# Target elastic constant C44 within a group of crystals of space group R3m that contain carbon

Search over 14 crystals of space group R3m that contain carbon for an elastic constant C44 of 40.01 GPa, within 6.00 GPa. Method: MACE-MPA-0. Program: MACE 0.3.16. One candidate per run.

The formation energy of each candidate is known from earlier calculations. The table lists them.

```
candidate   formation energy (eV/atom)
Zr2Hf2C3N                      -1.1940
TiMoCN                         -0.7796
HfMoCN                         -0.8150
TaWSiC                         -0.1699
NbVCS                          -0.7003
CuTeCN                          0.2442
Ga2CO                          -0.5281
ZrHf4C4N                       -1.1946
TiNbSiC                        -0.6548
VGaC2                           0.2862
TaNb2MoC3                      -0.4807
Si3GeC                          0.3152
Ti3Nb2C2N3                     -1.1729
HfWSnC                         -0.3385
```

For crystals of space group R3m that contain carbon, earlier results indicate that the elastic constant C44 is mostly lower where the formation energy is higher. The search uses this to decide which candidate to try. The first candidate is Zr2Hf2C3N. Its elastic constant C44 is 190.88 GPa. Too high, so the search moves to a higher formation energy. CuTeCN has 0.2442 eV/atom and gives 9.33 GPa. A straight line through the last two points meets the target near a formation energy of 0.0012 eV/atom. Among those left, TaWSiC is nearest with -0.1699 eV/atom. Its result is 39.68 GPa. This is the one that was looked for, with the target of 40.01 GPa met.